We search for the biaxial strain in the (0001) plane at which the volume per atom of Cd2TeS (P3m1) reaches 29.529 Å³ within 0.050 Å³, using PBEsol calculations in the unnamed plane-wave code. The available settings are limited to 0, +1, +2 and +3 %.

Our starting point is +3 %, with a result of 30.199 Å³. So far the result is too high. From physics, stretching a crystal usually gives it more volume. This points to +2 %, and the run gives 29.871 Å³.

From a straight line through the two most recent runs, the target lies at roughly +1.0 %. At +1 %, the closest available setting, we find 29.538 Å³. This lies within the tolerance of the target, and the search ends here.